The question is which pressure brings the band gap of Sr2HfSnO6 (Fm-3m) to 3.788 eV, within 0.020 eV. Calculations with PBE in FLEUR MaX-R8.1 answer it. The available settings are 0, 2, 4 and 6 GPa. No others can be run.

The search starts at 4 GPa. The result is 4.047 eV. The result lies above the target. With one point, the trend is unknown. The next run, at 2 GPa, gives 3.917 eV. Fitting a straight line to the last two points puts the target at about 0.0 GPa. The run at 0 GPa, the nearest option, gives 3.781 eV. The value falls inside the tolerance. The search took three runs in all.